Tuning the density of MgS (rock salt) by share of S replaced by Se

To determine the share of S replaced by Se that gives MgS (rock salt) a density of 3.4 g/cm³ (within 0.1 g/cm³), I performed calculations with CHGNet 0.3.0 in the chgnet package. Calculations are available only at the following settings: 0, 50, 75 and 100 %.

The first run, at 75 %, gives 3.8 g/cm³. As the value is too high and its dependence on the setting is not yet known, I made a second run at 100 %. It gives 4.1 g/cm³. From the last two runs, a linear estimate puts the target at roughly 42 %. At 50 %, the nearest available setting, the result is 3.4 g/cm³. With this result inside the tolerance, no further runs are needed. The search took three runs.